This section seeks the biaxial strain in the (001) plane that brings the minimum direct gap of GeSnO4 (Cmmm) to 0.688 eV, within 0.020 eV. The calculations are done with PBE in VASP. Only the settings -2, -1, 0, +1 and +2 % were available for the runs.

Starting at +2 %, the calculation gives 0.483 eV. Because the opening run already used the outermost setting and came out too low, the search could move in one direction only. The next run used +1 %, with the result 0.548 eV. Linear estimation from the last two runs gives about −1.2 %. Of the available settings, −1 % lies nearest, and it yields 0.722 eV. Since the results at −1 % and +1 % bracket the target, 0 % is tried next and gives 0.628 eV. The search ends without a match. Between −1 % and 0 %, which are neighbours among the available settings, the result passes the target of 0.688 eV, yet both values stay outside the tolerance. Of the two, −1 % comes closest, at 0.722 eV, and linear interpolation places the target near −0.6 %.